At what biaxial strain in the (001) plane does the volume per atom of Al2Ni (C2/m) come to 13.147 Å³, within 0.020 Å³? I answered this with PET-OMat-S calculations in UPET 0.3.1. Because the available runs cover just -2.25, -1.5, -0.75 and 0 %, the question can only be answered to the resolution of these settings.

I started at −0.75 %, which gives 13.350 Å³. It is known that stretching a crystal usually gives it more volume. As the result up to this point was too high, this pointed towards −2.25 %, which gave 13.149 Å³. Since this is within the tolerance, the search stopped at this point, having taken two runs.